**Crystals of two elements: screening by minimum optical phonon frequency**

Target minimum optical phonon frequency: 464 cm⁻¹, within 10 cm⁻¹. Candidates: 8 crystals of two elements. Calculated one by one, PBEsol+D3(BJ), VASP 6.6.1.

The table lists the mean nearest-neighbour distance for each candidate. These values come from earlier calculations.

\begin{tabular}{lr}
\hline
candidate & mean nearest-neighbour distance (Å) \\
\hline
La2O3 (P-3m1) & 2.403 \\
TeO3 (R-3c) & 1.930 \\
BN (wurtzite) & 1.554 \\
InSb (wurtzite) & 2.788 \\
Al2O3 (R-3c) & 1.852 \\
GaSe (P6\_3/mmc) & 2.428 \\
K2Te (antifluorite) & 3.433 \\
AlP (wurtzite) & 2.348 \\
\hline
\end{tabular}

Earlier results on crystals of two elements: as the mean nearest-neighbour distance rises, the minimum optical phonon frequency mostly falls. A larger mean nearest-neighbour distance usually means a lower minimum optical phonon frequency. This guides which candidate to try.

1. Run 1 is InSb. Its minimum optical phonon frequency comes out at 23 cm⁻¹.
2. This is below the target, so a crystal with a smaller mean nearest-neighbour distance is next: BN, with 1.554 Å. It gives 469 cm⁻¹.

That matches the target of 464 cm⁻¹. This is the crystal we looked for.